We need the volume per atom that brings the pressure of InPd (rock salt) to 4.2 GPa, within 0.5 GPa. Runs are made with PBE in the unnamed code. The calculations cover 19.465, 19.88, 20.708, 21.536 and 21.95 Å³. No other settings are available.

First run, at 19.465 Å³: 6.4 GPa.

Current result: too high. From physics, a smaller volume means a higher pressure. So the search moves to 19.88 Å³. Result: 4.0 GPa.

That meets the target of 4.2 GPa within the tolerance. No further runs are needed.

Interpolated estimate for exactly 4.2 GPa: about 19.845 Å³.